Runs with HSE06@PBE in GPAW 26.7.0 search for the biaxial strain in the (0001) plane that brings the minimum direct gap of Na2TaNbO6 (R3) to 4.67 eV, within 0.02 eV. Before these calculations, all structures had been relaxed with PBE. Runs are possible only at -3, -1.5, 0, +1.5 and +3 %.

The first run, at 0 %, gives 4.61 eV. Below target. A second run at -3 % is needed to see the direction, and it gives 4.82 eV. From the last two runs, a linear estimate gives roughly -0.9 %. -1.5 % is the nearest setting on offer, and it yields 4.71 eV. The search ends without a match. Between the neighbouring settings -1.5 % and 0 % the target of 4.67 eV is crossed, yet both results miss the tolerance. -1.5 % comes closest, at 4.71 eV. Linear interpolation puts the target near -0.9 %.